Goal: find the thickness of a film with (110) faces at which the minimum direct gap of InCuSe2 (I-42d) reaches 1.28 eV, within 0.04 eV. We run PBEsol calculations in Quantum ESPRESSO 7.5. The setup allows runs at 4.1, 6.1, 8.2 and 10.2 Å and at no other settings.

We start at 6.1 Å and get 0.94 eV. The result lies below the target. To find out which way to go, we run at 4.1 Å and get 1.30 eV. That lies close enough to 1.28 eV, and the search ends after two runs.